The strain along [001] under uniaxial stress at which B2PN (P-4m2) reaches a target band gap

For B2PN (P-4m2), we search for the strain along [001] under uniaxial stress that brings the band gap to 0.820 eV. A result within 0.007 eV counts as a match. The method is r2SCAN, and the program is GPAW 26.7.0. The runs are limited to 0, +1.5, +3 and +4.5 %.

We begin with a run at 0 %. It gives 0.688 eV. The search started at one end of the range, and the result was too low. That leaves only the settings on one side. I chose +3 % for the next run. The result was 0.782 eV. We draw a straight line through the last two results. It meets the target at about +4.2 %. So we run at +4.5 %, the closest available setting, and get 0.819 eV. So the target of 0.820 eV is met within the tolerance. It took three runs.